Search among crystals with the rock-salt structure for a target volume per atom

Which of 11 crystals with the rock-salt structure has a volume per atom of 8.16 Å³, within 0.70 Å³? The volume per atom is calculated one candidate at a time with optB88-vdW in CP2K 2026.2. We already have the mean atomic mass for every candidate, as follows.

| candidate | mean atomic mass (u) |
|---|---|
| NaF | 21.0 |
| AlN | 20.5 |
| MgSe | 51.6 |
| ScBi | 127.0 |
| HfB | 94.7 |
| LiH | 4.0 |
| TaAs | 127.9 |
| NbC | 52.5 |
| TaSi | 104.5 |
| GeSe | 75.8 |
| RbH | 43.2 |

Earlier results for crystals with the rock-salt structure show that those with a higher mean atomic mass mostly have a larger volume per atom. This guides the choice. The first candidate is NaF. Its volume per atom comes out at 12.46 Å³. The result exceeds the target. We move to LiH, with a lower mean atomic mass of 4.0 u, and get 8.07 Å³. This crystal matches the target. No further candidates are needed.